### Thickness of a film with (100) faces and the mean nearest-neighbour distance of NiCu2 (C2/m)

The task is to find the thickness of a film with (100) faces at which the mean nearest-neighbour distance of NiCu2 (C2/m) reaches 2.4704 Å, within 0.0030 Å. PBE calculations in VASP 6.6.1 provide the answer. The available runs cover 3.8, 7.6, 11.4 and 15.2 Å and no settings in between.

At 15.2 Å, the first run yields 2.4782 Å. The search opens at the extreme end of the range, and the result there is too high. That leaves settings on one side only. We run 11.4 Å next and obtain 2.4690 Å. That result meets the tolerance, and the search ends after two runs.